Finding the pressure that gives TiCoAs (half-Heusler) a target maximum zone-centre phonon frequency without LO shift

Using PBE in CP2K, the pressure was adjusted from run to run to bring the maximum zone-centre phonon frequency without LO shift of TiCoAs (half-Heusler) to 308.84 cm⁻¹, within 1.00 cm⁻¹. The available settings are limited to 0, 2.5, 5 and 10 GPa.

Run 1 is at 0 GPa and gives 278.70 cm⁻¹. An undershoot at the very first run, which used the outermost setting, leaves a single direction open. Moving one step in that direction, to 2.5 GPa, gives 286.56 cm⁻¹. On a straight-line estimate the target falls at about 9.6 GPa, so the next run is at the nearest setting, 10 GPa. It gives 308.42 cm⁻¹. As this is close enough to the target of 308.84 cm⁻¹, no further runs were needed.